# Determination of the strain along [0001] under uniaxial stress that sets the uniaxial stress of CuAuSn2 (P-3m1)

This section determines the strain along [0001] under uniaxial stress for which CuAuSn2 (P-3m1) has a uniaxial stress of -4.918 GPa, with a tolerance of 0.400 GPa. The calculations were done with GPAW 26.7.0 at the PBEsol level. Only the settings -3, -1.5, +1.5 and +3 % can be run.

The search starts at +3 %, with a result of 3.581 GPa. Given that the present value is too high and that more stretching needs more tensile stress, the appropriate next setting is -1.5 %. It gives -2.358 GPa. A straight line through the last two points meets the target at about -3.4 %, so the next run is at -3 %, the nearest available setting. It gives -5.126 GPa. The deviation from the target is within the tolerance, which ends the search.